Matching a target formation energy within a set of crystals of space group C2/m

A search is made among 12 crystals of space group C2/m for a formation energy of -2.17 eV/atom, within 0.10 eV/atom. One candidate at a time is calculated, with PBEsol in the unnamed plane-wave code.

Listed below is the mean atomic mass of each candidate, known beforehand.

| candidate | mean atomic mass (u) |
|---|---|
| VReSi4 | 58.25 |
| Mg5Cd2O7 | 32.74 |
| HfZn3AlGa2 | 77.29 |
| Nb2S5 | 49.44 |
| Sn6Te5Se | 119.10 |
| Sc5GaN6 | 31.55 |
| Fe2Ni | 56.79 |
| YSc3Al2N6 | 30.15 |
| ZrHfSi2O8 | 37.82 |
| Li4NbAu3O8 | 52.47 |
| Mg3Zn2O5 | 28.37 |
| Ca3Nb2O8 | 33.39 |

The choice was guided by earlier results for crystals of space group C2/m: where the mean atomic mass is higher, the formation energy is mostly higher as well.

YSc3Al2N6 is calculated first. Its formation energy comes out as -1.63 eV/atom.

The result is too high, so a crystal with a lower mean atomic mass is taken next: Mg3Zn2O5, with 28.37 u. It gives -2.21 eV/atom.

With this, a crystal matching the target of -2.17 eV/atom is identified. The search ends here.